Goal: among 14 films that contain germanium, find one with an ionisation energy of 4.67 eV, within 0.10 eV. Ionisation energy is calculated one candidate at a time with r2SCAN in the unnamed code.

Earlier calculations supply band gap for all candidates, listed below.

```
candidate          crystal structure                   film  band gap (eV)
ZnGeO3(100)                     Pnma                 10.1 Å          2.185
Si2GeSn(11-20)                   R3m        8.1 Å, H-capped          1.329
GeSn4Te5(110)                     I4                 13.9 Å          1.010
Cu2GeS3(100)                    Imm2                  7.5 Å          0.333
Si2Ge3C(100)                    Imm2                  9.1 Å          0.160
GeSn3(11-20)                    P3m1        9.1 Å, H-capped          1.049
LiGe2N3(110)                  Cmc2_1                  9.6 Å          2.878
HfGeO4(001)                   I4_1/a                  5.3 Å          4.109
Si3Ge(11-20)                     R3m        3.9 Å, H-capped          2.390
K2Ge2Pb2O7(10-10)                P-3                 10.0 Å          2.810
Si2GeC(11-20)                   P3m1                  8.5 Å          0.152
LiGeBO4(100)                     I-4                  4.5 Å          2.831
Cd2Ge2As3P(110)                    –  8 Å, P at the surface          0.885
TiPtGe(110)             half-Heusler                  4.2 Å          0.234
```

Earlier results for films that contain germanium show that a larger band gap mostly comes with a higher ionisation energy. This guides the choice of candidate. First candidate: LiGe2N3(110). Ionisation energy: 5.86 eV. This is too high, so a crystal with a smaller band gap comes next: Si2GeSn(11-20), whose band gap is 1.329 eV. It gives 4.71 eV. This crystal is the one the search was looking for.